### Searching crystals of space group P3m1 that contain arsenic for a given minimum optical phonon frequency

Which of 12 crystals of space group P3m1 that contain arsenic has a minimum optical phonon frequency of 39.1 cm⁻¹, within 2.0 cm⁻¹? The minimum optical phonon frequency was calculated for one candidate at a time with PBEsol in VASP 6.6.1. For each candidate, the volume per atom has already been calculated. These values are collected below.

```
candidate,volume per atom (Å³)
Al2GaSb2As,27.147
Ga4In2Sb3As3,27.481
GaSbAsP,26.678
MgSiAs2,23.917
AlIn5Sb3As3,30.408
Al3InAs2P2,22.837
MgCd2AsP,20.939
AlGaIn4As6,26.399
GaBAsP,16.651
Ga4Sb2AsP,24.890
Ga4B2Sb3As3,22.433
CaLiGaAs2,20.848
```

Earlier results for crystals of space group P3m1 that contain arsenic show that those with a larger volume per atom mostly have a lower minimum optical phonon frequency. This tendency guides the choice of the next candidate.

The first candidate is MgCd2AsP, whose minimum optical phonon frequency comes out as 74.1 cm⁻¹.

To lower the result, a candidate with a larger volume per atom is needed. AlGaIn4As6, at 26.399 Å³, gives 30.2 cm⁻¹.

The last two results define a straight line. It reaches the target at a volume per atom of about 25.292 Å³. Among those left, Ga4Sb2AsP is closest, at 24.890 Å³, and gives 33.5 cm⁻¹.

Linear estimate from the last two results: a volume per atom of about 22.329 Å³. The closest remaining candidate is Ga4B2Sb3As3, at 22.433 Å³. It gives 33.9 cm⁻¹.

With four runs completed, the search is closed without a result. The wanted crystal is expected to have a volume per atom somewhere between 20.939 Å³ and 22.433 Å³, according to the results and the rule followed throughout, and no untried candidate meets this condition. The closest value was 33.9 cm⁻¹, found for Ga4B2Sb3As3.